Target for GaIn5Te4Se2 (single layer): an electron affinity of 4.22 eV, within 0.02 eV. I vary the biaxial strain in its plane and calculate each setting with PBEsol in VASP 6.6.1. My calculations are restricted to 0, +1, +2 and +3 %, so the answer has to come from those runs.

Run 1, at +1 %, gives 4.09 eV.

That is too low, and one run does not tell me which way to move, so I try +2 % next. It gives 4.23 eV.

That is within the tolerance, so I stop here after two runs.